At which biaxial strain in the plane normal to [001] does the pressure of RbBr (rock salt) reach 0.20 GPa? A deviation of 0.05 GPa is allowed. The runs use PBE in the unnamed code. The settings at which a calculation may be performed are restricted to -3, -2.5, -2, -1, -0.5, +0.5, +1, +1.5, +2, +2.5 and +3 %.

Start at -0.5 %. The result is 0.10 GPa. So far the result was too low. It is known that stretching a crystal lowers the pressure in it. That pointed to -2.5 % as the next setting. The run gave 0.61 GPa.

A straight line through the last two runs reaches the target at about -0.89 %. The nearest available setting is -1 %. It gives 0.22 GPa. The search ends at -1 %. The value there is 0.22 GPa, which meets the target.

Below is a summary of all runs. They follow the order in which they were carried out.

```
strain (%),pressure (GPa)
-0.5,0.10
-2.5,0.61
-1,0.22
```